Which of 13 crystals that contain hafnium has a band gap of 3.489 eV, within 0.100 eV? We calculate the band gap for one candidate at a time. Each run uses AM05 in SIESTA. The structures used here come from an earlier relaxation with PBEsol. We already have the mean atomic mass of each candidate. The table shows these values.

| candidate | mean atomic mass (u) |
|---|---|
| HfTa2Nb2C5 (C2/m) | 79 |
| ZrHfSi2O8 (C222) | 38 |
| HfMo2CN2 (I4/mmm) | 68 |
| HfTiO4 (P2_1) | 48 |
| Hf3Si3N8 (R3) | 52 |
| Mg2HfSiO6 (Cc) | 35 |
| SrHf2PbO6 (I-42m) | 75 |
| Zr2Hf2TiO10 (R-3m) | 50 |
| HfMnGa2 (Cmmm) | 93 |
| ZrHfSi2 (Pmm2) | 81 |
| HfTiNb2N4 (Pmm2) | 59 |
| HfSi2GeO8 (Imm2) | 36 |
| Zr2Hf3N5 (I4/mmm) | 79 |

Among crystals that contain hafnium, a higher mean atomic mass mostly goes with a smaller band gap. This is known from earlier results. It guides the choice of candidates.

We start with HfMo2CN2. The result is 0.000 eV. The result is below the target. The next candidate should have a lower mean atomic mass. We take Mg2HfSiO6, whose mean atomic mass is 35 u. It gives 4.623 eV. The last result is too high. We therefore try HfTiO4, whose mean atomic mass of 48 u is higher. This gives 2.460 eV. Draw a straight line through the last two points. It meets the target at a mean atomic mass of about 42 u. We take ZrHfSi2O8, with 38 u, which gives 3.503 eV. This is the crystal we were looking for. The search stops here.